This section locates, by PBEsol+DMFT calculations in w2dynamics 1.1.5 on the bands of Quantum ESPRESSO 7.5, the strain along [001] under uniaxial stress for which the band gap of TaFePb2O6 (Pmm2) equals 1.58 eV within 0.03 eV. Structural relaxation had been carried out with r2SCAN before the present calculations. The DMFT results are for the paramagnetic state at 600 K. Calculations are available only at -1, 0, +1 and +2 %.

Starting at 0 %, we obtain 1.52 eV. A single run leaves the direction open, and the value is below the target. We therefore calculate at -1 % as well and obtain 1.17 eV. The last step moved in the wrong direction, so the next run is at +2 %, on the other side. It gives 1.94 eV. A straight line through the last two runs reaches the target at about +0.6 %. The nearest available setting, +1 %, gives 1.66 eV. The search ends unsuccessfully: 0 % and +1 % are neighbours whose results enclose 1.58 eV, yet both miss the tolerance. Interpolating linearly gives about +0.4 %. Of the two, 0 % is closer, at 1.52 eV.